Dependence of the density of states near the Fermi level of NbSi2 (I4/mmm) on thickness of a film with (001) faces

At what thickness of a film with (001) faces does NbSi2 (I4/mmm) have a density of states near the Fermi level of 0.359 states/eV per atom, within 0.005 states/eV per atom? Calculations with LDA in GPAW answer this. Calculations are available only at the following settings: 4.1, 8.2, 12.2 and 16.3 Å.

The first run, at 16.3 Å, gives 0.324 states/eV per atom. Too low a value at the very first setting, which lies at one end of the range, leaves settings on one side only. Of these, 8.2 Å is tried next and gives 0.372 states/eV per atom. Since the results at 8.2 Å and 16.3 Å lie on either side of the target, 12.2 Å is tried next, giving 0.359 states/eV per atom. That result meets the target of 0.359 states/eV per atom within the tolerance, so no further runs are needed.

In the table that follows, each run is given in the order it was carried out.

| thickness (Å) | DOS within 0.2 eV of the Fermi level (states/eV per atom) |
|---|---|
| 16.3 | 0.324 |
| 8.2 | 0.372 |
| 12.2 | 0.359 |